The question is which of 10 films with (0001) faces has an ionisation energy of 4.62 eV, within 0.20 eV. We calculate the ionisation energy for one candidate at a time, with HSE06@PBE in GPAW. Structural relaxation was done beforehand, with r2SCAN. The table below lists the band gap of each candidate, known from earlier calculations.

| candidate | crystal structure | film | band gap (eV) |
|---|---|---|---|
| SiO2(0001) | P3_221 | 12.7 Å | 5.801 |
| La2O3(0001) | P-3m1 | 12.1 Å | 5.586 |
| SiSn(0001) | P-6m2 | 20.9 Å, H-capped | 0.738 |
| Si2Ge2H(0001) | – | 13 Å, H-capped, H at the surface | 1.291 |
| Ga2O3(0001) | R-3c | 9.0 Å | 4.535 |
| Lu2S3(0001) | R-3c | 12.0 Å | 3.417 |
| ZnSnO3(0001) | R-3 | 18.7 Å | 3.527 |
| GeO2(0001) | P3_221 | 7.6 Å | 4.627 |
| Na3Sb(0001) | P6_3/mmc | 14.3 Å | 1.081 |
| Si3N4(0001) | P6_3/m | 4.4 Å | 2.697 |

Previous results for films with (0001) faces suggest a rule we can use here: a larger band gap mostly comes with a higher ionisation energy. We pick candidates accordingly.

The first calculation, for GeO2(0001), gives 9.58 eV.

Too high. The next candidate should have a smaller band gap, so we take SiSn(0001), whose band gap is 0.738 eV. Result: 4.55 eV.

This value matches the target of 4.62 eV, so the crystal is the one sought, and we stop here.